To find the pressure at which the volume per atom of ZnCO3 (R-3c) comes to 8.83 Å³, give or take 0.06 Å³, I did a series of PBE runs in CP2K. I have 0, 5, 10, 15 and 20 GPa to choose from when setting up runs, and nothing in between.

I started at 0 GPa, which gives 9.86 Å³. The result so far is too high. Since pressure lowers the volume per atom, I moved to 10 GPa, which gives 9.14 Å³. By a straight line through the two latest results the target lies at about 14.3 GPa. At 15 GPa, the closest available, I get 8.87 Å³. That is close enough to 8.83 Å³, so I ended the search here.

For reference, I have collected all of these runs below in the order I ran them.

```
pressure (GPa)  volume per atom (Å³)
0                               9.86
10                              9.14
15                              8.87
```